For WMoN2 (P-6m2), the biaxial strain in the (0001) plane is sought at which the in-plane stress equals 10.062 GPa within 1.000 GPa. The search uses PET-MAD-S 1.6 as implemented in UPET. The set of permitted settings is limited to -2, -1, +1 and +2 %, and any run must use one of these.

The first run, at -1 %, gives -5.511 GPa. The value so far is too low. Since more stretching needs more tensile stress, the next setting lies on the side this indicates, and +2 % gives 9.363 GPa. With 9.363 GPa at +2 %, the target of 10.062 GPa is met. The search is complete after two runs.